Among 15 crystals that contain boron, the one with a band gap of 2.05 eV, within 0.09 eV, is sought. The band gap is calculated for one candidate at a time, with LDA in ABINIT. Relaxation of the structures was done beforehand, with PBE+D3(BJ). For each candidate, the mean atomic mass is known in advance. The values are as follows.

\begin{tabular}{lrr}
\hline
candidate & structure & mean atomic mass (u) \\
\hline
AlB7N8 & Amm2 & 13.4 \\
Al2GaB3N6 & Cm & 20.0 \\
InBAsN & P-6m2 & 53.6 \\
AlBAs2 & P-3m1 & 46.9 \\
ScBP2 & P-3m1 & 29.4 \\
AlB5Sb6 & P-6m2 & 67.6 \\
AlB3N4 & Imm2 & 14.4 \\
AlB3PN3 & P3m1 & 16.6 \\
B2PN & Cmm2 & 16.7 \\
ScB5N6 & R32 & 15.3 \\
Al2GaB3N6 & Amm2 & 20.0 \\
Al2B2AsPN2 & P-6m2 & 26.2 \\
AlB3PN3 & Pmm2 & 16.6 \\
GaBAsN & P-6m2 & 42.4 \\
GaBP2 & R3m & 35.6 \\
\hline
\end{tabular}

Earlier results are available for crystals that contain boron. They show that those with a higher mean atomic mass mostly have a smaller band gap, and the candidates are chosen accordingly. For AlB3PN3 (Pmm2), taken first, a band gap of 1.26 eV is found. The result is too low. A lower mean atomic mass is therefore sought. AlB7N8 is chosen (13.4 u), and it gives 2.10 eV. The crystal sought has therefore been found.